Finding a crystal with a chosen Debye temperature among crystals of space group P4mm

I searched 11 crystals of space group P4mm for a Debye temperature of 276.0 K, allowing 7.0 K either way, calculating one candidate at a time with MACE-MPA-0 in MACE. From earlier calculations I already have the mean nearest-neighbour distance of every candidate. They are listed here:

| candidate | mean nearest-neighbour distance (Å) |
|---|---|
| Th2SbIO2 | 2.6995 |
| Th2PIO2 | 2.6270 |
| TiCuRuW | 2.5885 |
| CaNbNO2 | 2.0320 |
| ZrTaNbRu3 | 2.7355 |
| Al2NiCuRu2 | 2.5450 |
| ScVMnCo | 2.5434 |
| Mn2AlGaSn2 | 2.6373 |
| Th2AsIO2 | 2.6284 |
| TiAlCoAg | 2.5680 |
| CoCu2Mo | 2.5624 |

The choice of candidates follows earlier results for crystals of space group P4mm: there, those whose mean nearest-neighbour distance is larger mostly have a Debye temperature that is lower.

I started with Al2NiCuRu2, whose Debye temperature came out as 469.5 K. That is too high, so I moved to a crystal with a larger mean nearest-neighbour distance: ZrTaNbRu3, at 2.7355 Å. It gave 275.0 K. That matches the target of 276.0 K within the tolerance, which makes this crystal the one sought. The search took two runs.